In this example we search 12 crystals that contain tellurium for one with a band gap of 1.3 eV, within 0.1 eV. Each candidate's band gap is calculated in turn with PBEsol+D3(BJ) in VASP. Before these calculations, the crystal structures were relaxed with a different method, PBEsol.

The mean atomic mass is already known for all the candidates. It is listed below.

```
candidate     structure  mean atomic mass (u)
LiTeH            Pmc2_1                  45.2
Na2Li2TeSe          R3m                  44.4
MgCdTeS            Pmm2                  74.1
Mg2Cd2TeSeS2       Cmm2                  68.0
Zn5Te2S3             C2                  67.8
In2TeS             R-3m                  97.3
TeSe5                P1                  87.1
Zn2TeS             P3m1                  72.6
CaTe          rock salt                  83.8
ZnSnTe2            R-3m                 109.8
K4TeSe             R-3m                  60.5
HgCdTe2            P3m1                 142.1
```

A helpful pattern from earlier results on crystals that contain tellurium is that a higher mean atomic mass usually comes with a smaller band gap. We follow it when choosing. The search starts with TeSe5, for which we obtain 0.2 eV. We are below the target, so we go to LiTeH, whose mean atomic mass is lower at 45.2 u. This gives 1.9 eV. If we draw a straight line through the last two results, the target falls at a mean atomic mass of roughly 60.0 u. The closest remaining candidate is K4TeSe (60.5 u), which gives 2.0 eV. With K4TeSe, we have moved away from the target despite the rule of thumb. The mean atomic mass alone does not decide the result, and we carry on searching. Since the value is too high, we look for a higher mean atomic mass. CaTe has 83.8 u, and its result is 1.3 eV. The result is near enough to 1.3 eV, and this crystal is the one we wanted.